The mean nearest-neighbour distance of Al2GaAs3 (I-4m2) should come to 2.4718 Å, within 0.0010 Å. I searched for the biaxial strain in the (001) plane that does this, using MACE-MPA-0 in MACE 0.3.16. We can only run it at -2, -1, 0, +1 and +2 %.

I started at 0 %. That gave 2.4775 Å. We are too high at this point. It is known that stretching a crystal usually moves its atoms apart. That points to -2 %, which gives 2.4659 Å. From the last two runs, a linear estimate gives roughly -1.0 %. So I ran -1 %, the nearest setting. That gave 2.4714 Å. This lies within the tolerance of the target. The search took three runs.